Screening crystals that contain aluminium by maximum zone-centre phonon frequency without LO shift

Which of 11 crystals that contain aluminium had a maximum zone-centre phonon frequency without LO shift of 378.53 cm⁻¹, within 20.00 cm⁻¹? We calculated one candidate after another with SevenNet-l3i5 in SevenNet 0.13.0. From earlier calculations, the candidates had the following values of mean nearest-neighbour distance:

\begin{tabular}{lrr}
\hline
candidate & structure & mean nearest-neighbour distance (Å) \\
\hline
Ti2TaNbAl12 & Pmmm & 2.718 \\
AlInP2 & R3m & 2.426 \\
Al3SbAs2 & I-4m2 & 2.542 \\
Lu2ScAlO6 & R3 & 2.018 \\
MgAl4CuO8 & F-43m & 1.938 \\
HfAl2CN2 & I4/mmm & 1.972 \\
LiAlFe4Se8 & F-43m & 2.425 \\
Al3GaIn2Sb3As3 & Cm & 2.586 \\
Al4CoNiRu2 & I4/mmm & 2.550 \\
LaYAl2Se6 & R32 & 2.621 \\
TiAl6W & P4/mmm & 2.699 \\
\hline
\end{tabular}

Among crystals that contain aluminium, earlier results had shown that the maximum zone-centre phonon frequency without LO shift was mostly lower where the mean nearest-neighbour distance was larger. We used this to pick candidates.

The maximum zone-centre phonon frequency without LO shift of MgAl4CuO8, the first candidate, was 724.85 cm⁻¹.

The result was above the target, so LiAlFe4Se8 came next, at a larger mean nearest-neighbour distance of 2.425 Å. It gave 390.36 cm⁻¹.

It met the target of 378.53 cm⁻¹, so no further crystals were examined.